Using LDA+U in SIESTA, runs on TiO2 (Pnma) are made at several values of thickness of a film with (001) faces until the electron affinity comes to 3.785 eV, within 0.010 eV. The crystal structures were relaxed beforehand with r2SCAN. Only the settings 4.5, 9, 13.5 and 18 Å were available for the calculations.

The series began at 9 Å, with a result of 3.833 eV.

The value exceeds the target, and one run alone does not indicate the direction. A second run at 4.5 Å gave 4.015 eV.

The result moved away from the target, so the setting was changed in the opposite direction, to 13.5 Å. It gave 3.813 eV.

The change was in the right direction but insufficient, so the setting was moved further, to 18 Å. It gave 3.789 eV.

The target is thus met within the tolerance, and the search concludes.